### Identifying a crystal with a specified Debye temperature among crystals that contain aluminium

Among 13 crystals that contain aluminium, a crystal is sought whose Debye temperature lies within 30 K of 905 K. The Debye temperature is obtained candidate by candidate from PET-OMAD-S+D3(BJ) calculations in UPET 0.3.1.

The candidates and their mean nearest-neighbour distances, as known from earlier calculations, are summarised below.

```
candidate	structure	mean nearest-neighbour distance (Å)
Al2InSbAs2	I-4m2	2.52
Al2B2AsP3	Amm2	2.10
AlN	zinc blende	1.88
Al2Ga3As2P3	R3m	2.36
Al3GaAs2P2	Pm	2.36
Al4Ga3As6N	R3m	2.32
GaAlN2	R-3m	2.04
Sc2AlInN4	P3m1	2.01
Al8Sb6AsP	Amm2	2.51
AlN	P6_3/mmc	1.90
AlGaIn4As6	P3m1	2.52
Al2GaInSb4	P1	2.64
YSc2AlN4	Cmmm	2.17
```

Within crystals that contain aluminium, earlier results suggest that the Debye temperature is mostly lower where the mean nearest-neighbour distance is larger. The candidates are chosen with this in mind.

1. The first candidate is Al2B2AsP3, whose Debye temperature comes out as 557 K.
2. Since the value falls short of the target, the next candidate was chosen with a smaller mean nearest-neighbour distance. This is AlN (zinc blende), at 1.88 Å, and the result was 899 K.

This crystal meets the requirement, and the search is accordingly closed.